## Search over the biaxial strain in the (010) plane for a specified density in Ca2TiPtO6 (C2/m)

The aim here is to find the biaxial strain in the (010) plane at which Ca2TiPtO6 (C2/m) has a density of 6.074 g/cm³, within 0.009 g/cm³, using MACE-MPA-0+D3(BJ) calculations in MACE 0.3.16. Runs are possible at -1, -0.5, 0, +0.5 and +1 % and at no other setting.

We start at 0 %, which gives 6.166 g/cm³. At this point the result is too high. It is known that stretching a crystal usually lowers its density, so the search moves to +0.5 %, obtaining 6.121 g/cm³. A straight line through the last two runs reaches the target at about +1.02 %. The nearest available setting is +1 %, which gives 6.076 g/cm³. The result is close enough to 6.074 g/cm³, and the search stops here after three runs.